Among 8 films that contain gallium, we look for an ionisation energy of 6.014 eV, within 0.090 eV, and run r2SCAN in the unnamed plane-wave code on one candidate at a time. Earlier calculations give the band gap of each candidate, as the table lists.

\begin{tabular}{lrrr}
\hline
candidate & crystal structure & film & band gap (eV) \\
\hline
ScGa3C3(11-20) & P-6m2 & 8.6 Å & 0.56 \\
GaAgBrN(11-20) & R3m & 8.3 Å & 0.89 \\
Al2GaIn2P5(11-20) & R3m & 6.0 Å & 0.90 \\
Sc3GaIn2N6(010) & C2/m & 9.6 Å & 0.95 \\
AlGa4P5(100) & Imm2 & 5.8 Å & 0.73 \\
ScGaN2(10-10) & R-3m & 4.5 Å & 0.23 \\
Al3Ga3Sb2As4(010) & Cm & 12.5 Å & 0.87 \\
GaInF6(11-20) & R-3 & 5.2 Å & 4.67 \\
\hline
\end{tabular}

Earlier work on films that contain gallium shows the ionisation energy mostly rising together with the band gap, so candidates with a larger band gap are expected to have a higher ionisation energy.

We begin with ScGaN2(10-10), which gives 3.015 eV.

Since the value lies below the target, we choose a larger band gap and calculate Sc3GaIn2N6(010) (0.95 eV), which gives 4.217 eV.

The result falls short of the target. We therefore pick GaInF6(11-20), whose band gap is larger at 4.67 eV, and obtain 10.227 eV.

The search rule, applied to the results so far, puts the band gap of the wanted crystal between 0.95 eV and 4.67 eV. No remaining candidate has a band gap in that window, so the screening stops here. The nearest value comes from Sc3GaIn2N6(010), with 4.217 eV.